Finding the pressure that gives MnCdTe2 (R3m) the wanted lattice parameter c

To find out which pressure brought the lattice parameter c of MnCdTe2 (R3m) to 21.75 Å (within 0.02 Å), I did a series of calculations in VASP with PBEsol. Runs were possible at 0, 0.5, 1 and 2 GPa and at no other settings.

Starting at 0 GPa, I got 21.86 Å.

Since pressure usually shortens the lattice parameters and the current value was too high, the next run went to 0.5 GPa. That run gave 21.76 Å.

The result was within the tolerance, which ended the search after two runs.